Finding a crystal with a given formation energy among crystals that contain magnesium

We searched 14 crystals that contain magnesium for one with a formation energy of -1.50 eV/atom, within 0.10 eV/atom, computing the formation energy of each candidate in turn with LDA in Quantum ESPRESSO. The mean nearest-neighbour distance of every candidate is available from earlier calculations and is collected here.

| candidate | structure | mean nearest-neighbour distance (Å) |
|---|---|---|
| MgZnF4 | Cmmm | 1.965 |
| MgZnSeS | P3m1 | 2.372 |
| MgZn2Se3 | P3m1 | 2.427 |
| SrMgScCd | P4mm | 3.103 |
| Mg4CdHgO6 | P2/m | 2.126 |
| Mg2SiGeO6 | R3 | 1.837 |
| MgNi3C | Pm-3m | 2.022 |
| Ba2Mg4Sb3As | Cm | 2.887 |
| MgSiO3 | Pbcn | 1.688 |
| MgGeSbAs | I2_12_12_1 | 2.526 |
| MgGaInO4 | R3m | 1.967 |
| MgZrO3 | Amm2 | 1.942 |
| Mg4CdO5 | Immm | 2.078 |
| Mg4HgO5 | Immm | 2.070 |

Among crystals that contain magnesium, a larger mean nearest-neighbour distance has mostly gone with a higher formation energy in earlier results, and this guides which candidate to try.

1. For Mg4CdO5, the first candidate, the formation energy is -2.65 eV/atom.
2. The result is under the target, so the next choice was MgZn2Se3, with its larger mean nearest-neighbour distance of 2.427 Å. It gives -0.83 eV/atom.
3. The last two results, taken on a straight line, call for a mean nearest-neighbour distance near 2.299 Å, and the best match remaining, MgZnSeS with 2.372 Å, gives -1.05 eV/atom.
4. This is too high, so we turned to a crystal with a smaller mean nearest-neighbour distance: Mg4CdHgO6, whose mean nearest-neighbour distance is 2.126 Å, gives -2.26 eV/atom.

Taken together, the results so far and the rule guiding the search place the wanted crystal at a mean nearest-neighbour distance between 2.126 Å and 2.372 Å, but none of the remaining untried candidates falls in that range. The closest result was that of MgZnSeS, at -1.05 eV/atom, so the search ends here after four runs without a match.